For CdSe (zinc blende), the task is to find the strain along [001] under uniaxial stress at which the volume per atom equals 29.790 Å³ to within 0.020 Å³. The runs below are PBE calculations done in VASP. You may choose only among -3, -1.5, 0, +1.5 and +3 %, since no other settings can be run.

At 0 %, the first run gives a value of 29.820 Å³. At this point the value is too high. It is known that stretching a crystal usually gives it more volume, so the search moves to -1.5 %. The result there is 29.737 Å³. The target 29.790 Å³ lies between the results for -1.5 % and 0 %, which are neighbouring settings, but neither result is within the tolerance. The closest is 0 %, with 29.820 Å³. A straight line between the two results reaches the target at about -0.5 %.